Calculations with AM05 in SIESTA are used to answer one question: at which biaxial strain in the (010) plane does CoNiCu (C2) reach a mean nearest-neighbour distance of 2.36 Å, within 0.01 Å? Runs can only be made at -4.5, -3, -1.5 and 0 %.

We start at 0 %. The result is 2.44 Å. Here the result is too high. Since stretching a crystal usually moves its atoms apart, we can tell where to look rather than guess. The next run uses -3 %, and it yields 2.39 Å.

Following the straight line through the last two runs leads to about -4.8 %. So the next run is at -4.5 %, which yields 2.36 Å. That is close enough to 2.36 Å, and we can stop here.